## Which of the crystals that contain tungsten meets a target Fermi velocity

Which of 12 crystals that contain tungsten has a Fermi velocity of 3.93 ×10⁵ m/s, within 0.09 ×10⁵ m/s? The Fermi velocity is calculated with LDA in FLEUR MaX-R8.1, one candidate at a time. Before these calculations, the crystal structures were relaxed with r2SCAN. For every candidate, the mean atomic mass is known in advance, as the table shows.

\begin{tabular}{lr}
\hline
candidate & mean atomic mass (u) \\
\hline
VWCO (R3m) & 65.7 \\
CuPt2W (P4/mmm) & 159.4 \\
Nb2W (I4/mmm) & 123.2 \\
VWPC (R3m) & 69.4 \\
WSiC2 (P-4m2) & 59.0 \\
WMo2 (CdI2 type) & 125.2 \\
NiRuWMo (Pmm2) & 109.9 \\
RhW (Pmma) & 143.4 \\
AlWCN (P3m1) & 59.2 \\
WMoN2 (Pmm2) & 77.0 \\
PtRuW2 (Pmm2) & 166.0 \\
TaPtIrW (Pmm2) & 188.0 \\
\hline
\end{tabular}

For crystals that contain tungsten, earlier data suggest the mean atomic mass and the Fermi velocity mostly rise together: a higher mean atomic mass usually means a higher Fermi velocity. This steers the search. Candidate one is RhW, and it gives 5.29 ×10⁵ m/s. That is too high, so a crystal with a lower mean atomic mass is next: WMoN2, whose mean atomic mass is 77.0 u. It gives 5.30 ×10⁵ m/s. Here the rule of thumb fails: WMoN2 lands further from the target. Mean atomic mass is clearly only part of the picture. The search continues. Because the last result is too high, WSiC2 is chosen next for its lower mean atomic mass, 59.0 u. It yields 3.98 ×10⁵ m/s. This crystal fits the target, and the search ends here.